Determination of the biaxial strain in the (001) plane at which Li2BiAsF12 (P-1) attains a prescribed minimum direct gap

At which biaxial strain in the (001) plane does the minimum direct gap of Li2BiAsF12 (P-1) come to 2.79 eV, within 0.01 eV? Calculations with PBE, carried out in VASP, are used to answer this. Runs are possible at -0.8, 0, +0.8 and +1.6 %, and at no intermediate or other setting.

A first run is made at −0.8 %. It gives 2.82 eV. The first run, at the extreme setting, gave a value that was too high, which leaves only one direction open. The run at +0.8 % comes next and yields 2.76 eV. Drawing a straight line through the last two points puts the target near 0.00 %. The next run is therefore made at 0 %, the nearest available setting, and gives 2.79 eV. The result agrees with the target of 2.79 eV within the tolerance, so the search is complete after three runs.